Question: at which strain along [010] under uniaxial stress does the volume per atom of Zr3Ti3C2N4 (Pmm2) reach 10.919 Å³, within 0.020 Å³? Answered by calculations with PET-OMAD-S in UPET. Settings that can be run are limited to -2.4, -1.2, 0, +1.2 and +2.4 %.

Starting at 0 %, the result is 10.843 Å³.

Current value: too low. Since stretching a crystal usually gives it more volume, the next setting is +1.2 %. Result: 10.929 Å³.

That meets the target 10.919 Å³ within tolerance. Search stopped after two runs.

Exactly 10.919 Å³ would lie at about +1.06 %, interpolated from the runs.